### RbI (rock salt): adjusting share of I replaced by F to reach a given Debye temperature

At what share of I replaced by F does RbI (rock salt) have a Debye temperature of 108.16 K, to within 5.00 K? I find out with calculations in VASP 6.6.1, using PBEsol. For this question I am restricted to runs at 0, 25, 75 and 100 %.

At 75 % the result is 168.88 K.

This lies too high, but from one point I cannot tell which way the setting should move. A second run at 0 % gives 109.65 K.

This result lies close enough to 108.16 K, and the search ends after two runs.